**Screening crystals that contain tin by density of states near the Fermi level**

The search covers 9 crystals that contain tin, looking for a density of states near the Fermi level of 0.54 states/eV per atom give or take 0.02 states/eV per atom. Each candidate is calculated in turn, with PBEsol in SIESTA 5.4.2. Values of volume per atom for the candidates come from earlier calculations and are given below.

| candidate | structure | volume per atom (Å³) |
|---|---|---|
| V3Sn | Pm-3n | 14.90 |
| GeSn2C | Pmm2 | 21.57 |
| InAu2SnSb | P3m1 | 23.98 |
| MoSnS4 | Cmmm | 21.03 |
| Ge2Sn | P-3m1 | 27.31 |
| Ge3Sn | P-4m2 | 26.32 |
| GeSn | I-4m2 | 23.23 |
| In3Au2Sn | R3m | 23.72 |
| CuSnPF | P4/mmm | 17.09 |

Among crystals that contain tin, a larger volume per atom has mostly gone with a lower density of states near the Fermi level in earlier results. The search uses this as a guide, within crystals that contain tin.

For GeSn, the first candidate, the density of states near the Fermi level is 0.43 states/eV per atom. Too low. The next candidate should have a smaller volume per atom, so GeSn2C (21.57 Å³) is tried. It gives 0.30 states/eV per atom. The result for GeSn2C moved away from the target, against the rule of thumb. So volume per atom is not all that counts. The search continues. Since the value is too low, MoSnS4 is chosen for its smaller volume per atom of 21.03 Å³. Its result is 0.53 states/eV per atom. Having found the crystal that meets the target, the search stops after three runs.